This section looks for an ionisation energy of 4.93 eV among 14 films that contain gallium, with a tolerance of 0.05 eV. Calculations use PBE in VASP and are done one by one.

Earlier calculations give the band gap for each candidate. These values are listed below.

```
candidate	crystal structure	film	band gap (eV)
GaInS3(010)	Cm	7.6 Å	1.677
AlGa2InAs4(11-20)	R3m	4.1 Å	1.688
Ga2S3(11-20)	R-3c	6.2 Å	1.215
Al3Ga3Sb3As2P(10-10)	P31m	6.3 Å	0.408
Al5GaAs4P2(010)	Cm	18.0 Å	0.995
Al4GaSb5(11-20)	R3m	4.4 Å	1.368
Ga5SbAs4(010)	Cm	6.2 Å	0.293
AlGaO3(11-20)	R-3	7.4 Å	2.228
Ga3AsP2(11-20)	P3m1	5.9 Å	0.452
Ga3In2P5(100)	Imm2	4.0 Å	1.855
AlGaPN(11-20)	P3m1	5.2 Å	1.297
GaBPN(11-20)	R3m	8.0 Å	0.852
ScAlGaN3(010)	Imm2	4.4 Å	1.833
Al4GaAs5(11-20)	R3m	8.1 Å	1.134
```

For films that contain gallium, a larger band gap mostly goes with a higher ionisation energy. The choice of candidate follows this.

We start with Ga3In2P5(100), which gives 5.55 eV.

The result exceeds the target. We move to AlGaPN(11-20), with a smaller band gap of 1.297 eV, and get 5.35 eV.

Too high. Next is GaBPN(11-20), whose band gap is smaller at 0.852 eV. The result is 5.18 eV.

This is too high. A crystal with a smaller band gap is next: Al3Ga3Sb3As2P(10-10), with 0.408 eV. It gives 5.03 eV.

To bring the value down, a crystal with a smaller band gap is chosen. This is Ga5SbAs4(010) (0.293 eV), which gives 4.91 eV.

This crystal is the one that was looked for.